Which share of Mo replaced by W gives MoS2 (single layer) the wanted mean nearest-neighbour distance

At what share of Mo replaced by W does the mean nearest-neighbour distance of MoS2 (single layer) come to 2.4042 Å within 0.0005 Å? I determined this with PET-OMat-S+D3(BJ) calculations in UPET 0.3.1. The available runs cover 0, 25, 50, 75 and 100 % and nothing in between.

Starting at 75 %, I obtain 2.4076 Å. That is too high, and one run does not tell me which way to go, so I try 50 % next. It gives 2.4042 Å. So the answer is 50 %, where the value is 2.4042 Å, close enough to 2.4042 Å. I needed two runs.